### The band gap of CdTe (zinc blende) as a function of shear strain between [110] and [001]

This brief looks for the shear strain between [110] and [001] at which CdTe (zinc blende) has a band gap of 0.659 eV, to within 0.008 eV. The calculations use LDA and are run with CP2K 2026.2. For reference, the available settings are 0, +1.5, +3 and +4.5 %, and no others.

A first run is made at 0 %. The result is 0.681 eV. A value above the target at the outermost setting leaves settings on one side only. The next, +1.5 %, yields 0.640 eV. Neither 0 % nor +1.5 % gives a result within the tolerance, although the target of 0.659 eV lies between them and they are neighbours. The closer of the two is +1.5 %, at 0.640 eV. Linear interpolation puts the target at about +0.8 %.